The aim is to locate the biaxial strain in the (11-20) plane for which MgO (wurtzite) has an in-plane stress of −3.51 GPa, accurate to 0.50 GPa, and VASP 6.6.1 calculations at the SCAN level serve this purpose. Because runs can be performed only at -3, -1.5, +1.5 and +3 %, the discussion that follows is confined to these settings.

Starting at +1.5 %, one obtains 2.65 GPa. The result so far was too high, and since more stretching needs more tensile stress, the next run used −3 %, which gave −3.54 GPa.

The result is therefore close enough to the target, and the search concluded after two runs. An interpolation between the runs places the exact value of −3.51 GPa at about −2.98 %.